Which of the crystals of four elements reaches a target formation energy

We search among 15 crystals of four elements for one with a formation energy of -0.861 eV/atom within 0.050 eV/atom, computing one candidate at a time with PBE in CP2K.

For each candidate, the volume per atom is known from earlier calculations. The table lists these values.

| candidate | structure | volume per atom (Å³) |
|---|---|---|
| YSc2InN4 | P4mm | 12.85 |
| ZrHf2TiS8 | I-42m | 20.44 |
| Hf2PtWSi4 | Pm | 16.35 |
| Sc2GeSe3S | Imm2 | 23.39 |
| PtRuSiGe | Pm | 15.26 |
| CaZrAu2Sn2 | R3m | 24.73 |
| NaLaHf2O6 | P4/mmm | 13.63 |
| NiPdRh4S8 | F-43m | 17.27 |
| Ga5InAs5P | P3m1 | 24.40 |
| AlInCu2O4 | P-3m1 | 12.35 |
| Hf6Al2CN | C2/m | 17.10 |
| ZnSnPb4Te6 | P-3m1 | 33.25 |
| Co2Pt2Si3Ge | Pm | 13.93 |
| CaPbPI | Pmm2 | 42.81 |
| CdHg2Te2Se | P3m1 | 34.97 |

Earlier results indicate that, among crystals of four elements, the formation energy is mostly higher when the volume per atom is larger. We let this guide the search.

The search opens with Ga5InAs5P. Its formation energy is -0.321 eV/atom. The result lies above the target. We move to a smaller volume per atom and choose Hf6Al2CN (17.10 Å³), which yields -0.849 eV/atom. This crystal is the one the search looks for, and the search ends after two runs.